### Biaxial strain in the (001) plane as a means of fixing the volume per atom of CuAuSn4Bi4 (C2)

Aim: to find the biaxial strain in the (001) plane at which the volume per atom of CuAuSn4Bi4 (C2) reaches 28.045 Å³, within 0.050 Å³. Method: PBE calculations in the unnamed plane-wave code. Only the settings 0, +0.8, +1.6 and +2.4 % are available for the calculations.

First setting: 0 %. Result: 27.942 Å³. The current result is too low. It is known that stretching a crystal usually gives it more volume, so the search moves to +1.6 %, where the value is 28.432 Å³. Bracket: 0 % to +1.6 %. Next run at +0.8 %, within the bracket: 28.198 Å³. The target of 28.045 Å³ falls between the results for 0 % and +0.8 %, which are neighbouring settings, and no available setting lies between them. Both results miss the tolerance. The better of the two is 0 %, with 27.942 Å³, and a straight-line estimate puts the target at about +0.32 %.

The following table lists the runs in full, in the order in which they were done.

| strain (%) | volume per atom (Å³) |
|---|---|
| 0 | 27.942 |
| 1.6 | 28.432 |
| 0.8 | 28.198 |